### Finding the thickness of a film with (10-10) faces that gives ZnTe (wurtzite) a desired band gap

For ZnTe (wurtzite), the thickness of a film with (10-10) faces is sought at which its band gap comes to 2.54 eV, within 0.03 eV, by means of HSE06@PBE calculations performed with GPAW. Structural relaxation had been performed earlier with PBE, and the resulting crystal structures were used as they were. Calculations are available only at 3.8, 7.5, 11.3 and 15.1 Å, so the answer can be given only in terms of these settings.

Starting at 3.8 Å, the first run returns 2.95 eV.

With the first run at one end of the range producing a value that was too high, only settings lying on one side were left to examine. Of these, 11.3 Å came next, and the result was 2.40 eV.

The results at 3.8 Å and 11.3 Å bracket the target, and the next run accordingly uses 7.5 Å, which lies between them. It yields 2.54 eV.

This lies within the tolerance of the target, and the search therefore ends here.